**Finding the pressure that gives Sc2AlGaO6 (Cm) a chosen effective electron mass**

Calculations with PBEsol in the unnamed code are used to find out at which pressure the effective electron mass of Sc2AlGaO6 (Cm) equals 0.61 mₑ, within 0.01 mₑ. Only the following settings are available for runs: 0, 4, 8 and 12 GPa.

At 0 GPa, the starting point, the result is 0.57 mₑ. An initial calculation at the limit of the range gave a value below the target. Only settings in one direction are therefore left, and 4 GPa follows with 0.59 mₑ. From a straight line through the last two points we estimate 8.0 GPa. The closest setting available is 8 GPa, giving 0.62 mₑ. The value falls within the tolerance, so no further runs are needed. In all, the search took three runs.